For MgZnS2 (P-4m2), the biaxial strain in the (001) plane is adjusted until the calculated minimum direct gap lies within 0.004 eV of 2.562 eV. All runs use PBEsol in VASP. The set of permitted settings is restricted to -0.75, 0, +0.75 and +1.5 %.

The search begins at 0 %, where the value obtained is 2.550 eV.

Too low. With one point the direction is undetermined, so the next run is at +0.75 %: 2.495 eV.

The last step having gone the wrong way, the next run is placed on the other side, at -0.75 %, where the result is 2.559 eV.

The deviation from 2.562 eV is within the tolerance. The search is complete after three runs.